**Crystals that contain aluminium: looking for a chosen band gap**

Here the task is to find, among 14 crystals that contain aluminium, a crystal whose band gap is 1.026 eV, with a tolerance of 0.080 eV. Each candidate is calculated separately with PBE+D3(BJ), running the unnamed code. Earlier calculations give me the formation energy for each candidate, as follows.

```
candidate      structure  formation energy (eV/atom)
Al2GaIn3Se3S3         Cm                       -0.61
Al8Se7S               Cm                       -0.69
Al2PBrCl2           P2/m                       -1.07
Al2PBr                Cm                       -0.38
AlGa3Te2Se2         P3m1                       -0.43
Al2B2AsN3           Pmm2                       -0.35
Al3B5N8               Pm                       -0.78
Al8Se5S3              Pm                       -0.75
Al3B5As8              Pm                        0.19
AlB3P2N2            Pmm2                       -0.19
Al6Se5S               Cm                       -0.70
Li3AlGa2S6            C2                       -1.02
Al5GaIn6Se6S6       P31m                       -0.62
Al3GaTeSe3            Cm                       -0.55
```

For crystals that contain aluminium, I know from earlier results that the band gap mostly falls as the formation energy rises. Where I need a smaller band gap, I pick a candidate whose formation energy is higher.

To begin, I calculate Al6Se5S and obtain a band gap of 1.173 eV. Since the value lies above the target, I choose a crystal with a higher formation energy. This is Al5GaIn6Se6S6 (-0.62 eV/atom), which gives 1.127 eV. From a linear estimate based on the last two results, the target should lie near a formation energy of -0.44 eV/atom. The closest remaining candidate is AlGa3Te2Se2 (-0.43 eV/atom). It gives 0.563 eV. A straight line through the last two results puts the target at a formation energy of about -0.59 eV/atom. Of the crystals left, Al2GaIn3Se3S3 comes nearest, at -0.61 eV/atom, and it gives 1.043 eV. That is within the tolerance, so this is the crystal I was looking for.